The task is to find the share of Si replaced by Sn at which Si3GeO8 (Pmmm) has a volume per atom of 9.184 Å³, to within 0.200 Å³. The calculations use rigid-ion Morse in LAMMPS. Only the following settings are available for runs: 0, 33.3, 66.7 and 100 %.

The first run, at 66.7 %, gives 10.361 Å³. We are above the target and do not yet know in which direction the value falls, so a second run is made at 0 %. It yields 8.613 Å³. From a straight line through the last two points we estimate 22 %. The closest setting available is 33.3 %, giving 9.494 Å³. The available settings 0 % and 33.3 % are neighbours, and the target of 9.184 Å³ lies between their results, yet neither result is within the tolerance. The closest of the two is 33.3 %, with 9.494 Å³. A straight line between the two results reaches the target at about 22 %.